The task is to find, among 12 crystals of space group Pmn2_1 that contain oxygen, a crystal whose Young's modulus is 52 GPa within 4 GPa. We use PBEsol in the unnamed plane-wave code and calculate one candidate after the other.

From earlier calculations we already know the volume per atom of every candidate. Here they are:

```json
[
  {"candidate": "Li2CdGeO4", "volume per atom (Å³)": 11.6},
  {"candidate": "TiWO5", "volume per atom (Å³)": 13.1},
  {"candidate": "MgZnO2", "volume per atom (Å³)": 12.3},
  {"candidate": "ScTaO4", "volume per atom (Å³)": 19.3},
  {"candidate": "HgSO4", "volume per atom (Å³)": 12.8},
  {"candidate": "CdSO4", "volume per atom (Å³)": 12.3},
  {"candidate": "Bi2IBrO2", "volume per atom (Å³)": 23.3},
  {"candidate": "YTaO4", "volume per atom (Å³)": 21.7},
  {"candidate": "MgCoO2", "volume per atom (Å³)": 12.1},
  {"candidate": "CaSO4", "volume per atom (Å³)": 12.8},
  {"candidate": "HfSiO4", "volume per atom (Å³)": 10.1},
  {"candidate": "ZnBi2O6", "volume per atom (Å³)": 13.4}
]
```

Among crystals of space group Pmn2_1 that contain oxygen, earlier results show the Young's modulus mostly falling as the volume per atom rises: a larger volume per atom usually means a lower Young's modulus. This guides the search.

For HfSiO4, our first candidate, the calculation gives 325 GPa.

Since we are above the target, we move to a larger volume per atom and try YTaO4, with a volume per atom of 21.7 Å³. This gives 51 GPa.

That meets the target of 52 GPa within the tolerance, so this is the crystal we wanted.